The aim is to find the biaxial strain in the (001) plane at which the density of Ga2O3 (C2/m) reaches 5.669 g/cm³, within 0.020 g/cm³. Calculations with GFN1-xTB in tblite 0.8.0 are used to answer this. Only the settings -2.4, -1.2, 0, +1.2 and +2.4 % were available for the runs.

The first run, at 0 %, gives 5.567 g/cm³.
At this point the result is too low. It is known that stretching a crystal usually lowers its density. This points the search toward -1.2 %, where the value is 5.662 g/cm³.
That value is close enough to the target of 5.669 g/cm³, and no further runs are needed.